Searching crystals of space group P4/nmm for a chosen density

Among 10 crystals of space group P4/nmm, we search for one whose density equals 17.2 g/cm³ to within 0.3 g/cm³. Each candidate is calculated in turn with MACE-MPA-0 in MACE.

We start from the mean atomic mass of the candidates, which is known and listed here.

| candidate | mean atomic mass (u) |
|---|---|
| CoCu | 61.2 |
| YTiSi | 55.0 |
| CeFeSi | 74.7 |
| NaSnP | 57.6 |
| Nb2CN | 53.0 |
| NdFeSi | 76.1 |
| CrSbN | 62.6 |
| SmRuSi | 93.2 |
| IrRu | 146.6 |
| MnWAs | 104.6 |

Earlier results for crystals of space group P4/nmm show that those with a higher mean atomic mass mostly have a higher density. This trend guides the choice among the candidates.

A first calculation on NdFeSi yields 6.5 g/cm³.

Being below the target, this result leads us to IrRu, which has a higher mean atomic mass of 146.6 u. The calculation returns 17.2 g/cm³.

Since this result falls within the tolerance, this is the crystal that was sought, found after two runs.